# Selecting a crystal with a target minimum direct gap from crystals that contain gallium

Among 9 crystals that contain gallium, the aim was to find one with a minimum direct gap of 4.8 eV within 0.1 eV. The minimum direct gap was calculated for one candidate at a time with vdW-DF-cx in SIESTA. These calculations were performed on structures previously relaxed with PBEsol.

Known values of the mean atomic mass for all candidates were as follows.

```
candidate	mean atomic mass (u)
Al3GaO6 (R-3)	24.67
GaInS3 (R32)	56.14
Al4GaInN6 (Cm)	31.38
Ga2Se3 (P6_122)	75.27
Al3GaSe6 (R-3)	62.45
YSc2GaN4 (C2/m)	38.07
Al3GaS6 (R-3)	34.30
Al2GaInP4 (Cm)	45.30
GaInP2 (P3m1)	61.62
```

Candidates were selected using the trend found earlier for crystals that contain gallium: a higher mean atomic mass mostly came with a smaller minimum direct gap.

For Al4GaInN6, the first crystal calculated, the result was 2.6 eV. Since the value fell short of the target, the next candidate had a lower mean atomic mass. This was Al3GaO6 (24.67 u), which gave 4.8 eV. With this result, the crystal that was looked for had been found.